Here 13 crystals that contain aluminium are screened for a band gap of 1.513 eV, with a tolerance of 0.100 eV, by calculating one candidate after the other with PBEsol in SIESTA.

The table below gives the mean atomic mass of each candidate, which is already available.

| candidate | structure | mean atomic mass (u) |
|---|---|---|
| Al5In3N8 | P3m1 | 37 |
| Al3Ga2As2P3 | R3m | 46 |
| TaAlO4 | Cmc2_1 | 45 |
| Ti3Ta3Al2C4 | P3m1 | 66 |
| Al3GaO6 | R3 | 25 |
| Ti2AlCu | Pmmm | 47 |
| Ca3NbAlO7 | I4mm | 29 |
| TaAlO4 | Cmmm | 45 |
| Al2InN3 | Immm | 35 |
| AlMo | Cmmm | 61 |
| AlGa2InP4 | I-42m | 51 |
| Sc2AlGaS6 | R3 | 38 |
| AlIn3O6 | R3 | 47 |

The choice of candidates is guided by earlier results for crystals that contain aluminium, in which a higher mean atomic mass has mostly gone together with a smaller band gap. The search begins with AlIn3O6, for which the band gap is 1.676 eV. As the result lies above the target, the search continues with AlGa2InP4, where the mean atomic mass is higher at 51 u, and obtains 1.496 eV. This is the one we were after, which ends the search after two runs.